At what pressure does the effective hole mass of H3SeC4 (P2_1/c) come to 1.678 mₑ within 0.060 mₑ? I determined this with HSE06+D3 calculations in VASP 6.6.1. The available runs cover 0, 1, 2, 3 and 4 GPa and nothing in between.

Starting at 0 GPa, I obtain 2.813 mₑ.

My first run used a setting at one end of the available range, and the value came out too high. That left only the settings on one side. I ran 2 GPa next, and it gave 1.900 mₑ.

That moved toward the target without reaching it. Next is 4 GPa, further on, which gives 1.518 mₑ.

A straight line through the last two runs reaches the target at about 3.2 GPa. The nearest setting available is 3 GPa, which gives 1.659 mₑ.

This result meets the target within the tolerance, and four runs were enough.

All runs described above are listed below in the order I made them.

```
pressure (GPa)	hole mass (mₑ)
0	2.813
2	1.900
4	1.518
3	1.659
```